Adjusting pressure to set the volume per atom of Ga2InP3 (R3)

Objective: find the pressure at which the volume per atom of Ga2InP3 (R3) reaches 20.7 Å³ within 0.1 Å³. Each run is a PET-OMAD-S calculation in UPET 0.3.1. Runs are available only at the following settings: 0, 1.5, 3 and 4.5 GPa.

The first run is made at 3 GPa and gives 21.0 Å³. The current result is too high. It is known that pressure lowers the volume per atom. Accordingly, 4.5 GPa is chosen next. Result: 20.7 Å³. The tolerance is met. No further runs are made.